## WSeS (P-6m2): finding the biaxial strain in the (0001) plane that gives a chosen band gap

Goal: find the biaxial strain in the (0001) plane at which WSeS (P-6m2) has a band gap of 0.84 eV (±0.02 eV). All runs used LDA in GPAW. The structures were relaxed with r2SCAN+D3(BJ) beforehand. Runs are only available at -1, -0.5, 0, +0.5 and +1 %.

First run at −1 %, result 0.95 eV. The value from the first run, at the edge of the available settings, is too high. That leaves one direction only, and 0 % gives 0.73 eV. A straight line through the last two runs reaches the target at about −0.50 %. The nearest available setting is −0.5 %, which gives 0.84 eV. That meets the target of 0.84 eV within the tolerance, so no further runs are needed.